The aim is to identify, among 12 crystals of space group P6_3mc, one with a Young's modulus of 42.9 GPa (within 3.0 GPa), calculating candidates one after another with MACE-MPA-0 in MACE 0.3.16.

For reference, the table below lists the mean nearest-neighbour distance of all candidates, taken from earlier calculations.

```
candidate,mean nearest-neighbour distance (Å)
Be2HgS3,2.1667
ZnHg3S4,2.4466
SrCaMg4,3.3296
MgIn2SbP,2.7740
ZnS,2.3593
MgZn2O3,1.9969
Mg2HgS3,2.4894
Zn2HgS3,2.3904
MgZnSe2,2.5204
NdAuPb,2.9758
SrIn2SbP,2.8644
CrAlMoC,2.1727
```

For crystals of space group P6_3mc, earlier results indicate that the Young's modulus is mostly lower where the mean nearest-neighbour distance is larger. This relation was used to choose candidates. The search opens with NdAuPb, whose Young's modulus comes out at 87.0 GPa. As the value is above the target, SrCaMg4 is chosen next for its larger mean nearest-neighbour distance of 3.3296 Å, and it gives 42.4 GPa. This matches 42.9 GPa within the tolerance, and the search ends with this crystal.